The share of S replaced by Se at which PbS2 (Fd-3m) reaches a given volume per atom

For PbS2 (Fd-3m), the volume per atom should be 27.20 Å³, within 0.30 Å³. Which share of S replaced by Se gives this? r2SCAN calculations in the unnamed plane-wave code are used to find out. The available settings are 0, 37.5, 62.5, 75 and 100 %, and no others.

Start at 75 %. The result is 28.92 Å³. Too high, and one run gives no direction. A second run follows at 62.5 %. It gives 28.52 Å³. Draw a straight line through the last two results. It meets the target near 21 %. So the next run is at 37.5 %, which gives 27.69 Å³. The value moved toward the target but did not reach it. A run further on, at 0 %, gives 26.43 Å³. No available setting hits 27.20 Å³. It lies between the results for 0 % and 37.5 %, and both are outside the tolerance. The best is 37.5 %, with 27.69 Å³. A straight line between the two results gives about 23 %.